The aim is to identify, among 8 crystals with the wurtzite structure, one whose effective electron mass equals 0.338 mₑ within 0.010 mₑ. Each candidate is calculated separately in GPAW using PBE. The crystal structures had been relaxed with PBEsol before these calculations were performed. Earlier calculations provide the minimum direct gap for every candidate, as given in the following table.

<table>
<tr><th>candidate</th><th>minimum direct gap (eV)</th></tr>
<tr><td>BN</td><td>8.35</td></tr>
<tr><td>AlP</td><td>2.41</td></tr>
<tr><td>BeTe</td><td>2.97</td></tr>
<tr><td>ZnS</td><td>2.29</td></tr>
<tr><td>InP</td><td>0.75</td></tr>
<tr><td>ZnO</td><td>0.79</td></tr>
<tr><td>BP</td><td>2.82</td></tr>
<tr><td>BeO</td><td>7.56</td></tr>
</table>

Previous results for crystals with the wurtzite structure suggest that the effective electron mass is mostly larger when the minimum direct gap is larger, and the candidates are chosen accordingly.

Calculated first, InP gives an effective electron mass of 0.060 mₑ. With the value too low, BN is chosen next for its larger minimum direct gap of 8.35 eV. The calculation returns 0.416 mₑ. A straight line through the last two results puts the target at a minimum direct gap of about 6.68 eV. Among the remaining candidates, BeO comes nearest, with 7.56 eV, and it gives 0.550 mₑ. The result for BeO runs against the expected trend, moving away from the target. The minimum direct gap therefore offers only partial guidance, and the search continues. With the value too high, BP is chosen next for its smaller minimum direct gap of 2.82 eV. The calculation returns 0.335 mₑ. The deviation from the target is within the tolerance, which identifies this crystal as the one sought.